At which biaxial strain in the (100) plane would the minimum direct gap of BaCu2O2 (I4_1/amd) come to 1.07 eV, within 0.02 eV? We answered this with PBE runs in Quantum ESPRESSO 7.5. Only the settings -4.5, -3, -1.5 and 0 % were accessible to the calculations.

The search began at 0 %, with a result of 1.40 eV.

With the first run at one end of the range and its value too high, the remaining settings all lay on one side. We ran -1.5 % next and obtained 1.29 eV.

A linear estimate from the last two runs put the target near -4.5 %, so we ran at -4.5 %, the closest setting available. It gave 1.07 eV.

The value was within the tolerance, which ended the search.